# Search for a target formation energy among crystals of space group F-43m that contain oxygen

Among 16 crystals of space group F-43m that contain oxygen, a crystal with a formation energy within 0.070 eV/atom of −2.843 eV/atom is sought. Each candidate is calculated in turn with PBEsol, using GPAW 26.7.0.

The following table gives each candidate with its mean nearest-neighbour distance, taken from earlier calculations.

| candidate | mean nearest-neighbour distance (Å) |
|---|---|
| ZrSiO4 | 1.687 |
| SiSn6O8 | 1.946 |
| BaNaCeNbO6 | 2.204 |
| Mg4TiSnO8 | 1.947 |
| CaZrSnPbO6 | 2.200 |
| BaSrTiSnO6 | 2.147 |
| SrZrTiSnO6 | 2.137 |
| SiCO4 | 1.406 |
| BaSrZrHfO6 | 2.245 |
| ZnTeO4 | 1.818 |
| KLaHfTiO6 | 2.130 |
| MgAl4PbO8 | 1.976 |
| GeSnO4 | 1.768 |
| BaCaZrTiO6 | 2.147 |
| BaNaRePbO6 | 2.113 |
| BaNaCeSbO6 | 2.206 |

Among crystals of space group F-43m that contain oxygen, a larger mean nearest-neighbour distance has mostly gone with a lower formation energy in earlier results, and the search uses this as a guide.

For the first candidate, BaCaZrTiO6, the formation energy comes out as −3.223 eV/atom.

This is too low, so a crystal with a smaller mean nearest-neighbour distance is next: MgAl4PbO8, with a mean nearest-neighbour distance of 1.976 Å. It gives −2.581 eV/atom.

A straight line through the last two results puts the target at a mean nearest-neighbour distance of about 2.046 Å. Of the remaining candidates, BaNaRePbO6 comes nearest (2.113 Å) and gives −1.902 eV/atom.

BaNaRePbO6 does not follow the expected trend: its result moved away from the target. Other factors besides the mean nearest-neighbour distance matter, and further candidates are calculated. Being above the target, this calls for a larger mean nearest-neighbour distance. SrZrTiSnO6, at 2.137 Å, gives −2.812 eV/atom.

This result lies within the tolerance, so this crystal is the one looked for.